**Choice of the strain along [110] under uniaxial stress for a prescribed mean nearest-neighbour distance of InP (zinc blende)**

Calculations with GFN1-xTB (tblite) are used to find the strain along [110] under uniaxial stress that brings the mean nearest-neighbour distance of InP (zinc blende) to 2.5748 Å, within 0.0007 Å. Calculations are available only at the following settings: -2.4, -1.2, 0, +1.2 and +2.4 %.

The search starts at +2.4 %, giving 2.5878 Å.

The current value is too high. Since stretching a crystal usually moves its atoms apart, the next run uses +1.2 % and gives 2.5876 Å.

Since the previous step was too small, the next setting is 0 %, with 2.5872 Å.

The last step moved toward the target but not far enough. The next run, at -1.2 %, gives 2.5806 Å.

Taking the last two results as linear gives about -2.3 % for the target. The nearest available setting is -2.4 %, with 2.5745 Å.

With this result inside the tolerance, the search concludes after five runs.